# Targeting a given electron affinity within films with (11-20) faces

Target: an electron affinity of 3.806 eV within 0.040 eV, among 10 films with (11-20) faces. Each candidate was calculated individually with PBEsol using VASP.

The candidates and their band gaps, as obtained in earlier calculations, are as follows.

```
candidate,crystal structure,film,band gap (eV)
ScAlIn2As4(11-20),P3m1,10.6 Å,1.136
Ga3SbP2(11-20),P3m1,8.0 Å,0.825
AlWN2(11-20),P3m1,5.9 Å,0.331
GaP(11-20),wurtzite,15.3 Å,1.314
ScInO3(11-20),P3m1,8.4 Å,2.134
YScN2(11-20),–,"8 Å, Sc at the surface",1.212
In2AsN(11-20),P3m1,5.8 Å,0.349
Mg4TeSeS2(11-20),P3m1,4.2 Å,3.063
SiGeSn(11-20),P3m1,"8.3 Å, H-capped",0.982
MgTe(11-20),wurtzite,11.4 Å,2.622
```

The choice of candidates relied on earlier results for films with (11-20) faces, in which the electron affinity is mostly smaller where the band gap is larger. The first candidate is Mg4TeSeS2(11-20), with an electron affinity of 3.156 eV. Since the value falls short of the target, ScInO3(11-20) was taken next because of its smaller band gap of 2.134 eV. The result is 3.801 eV. This crystal is the one sought, and the search ends after two runs.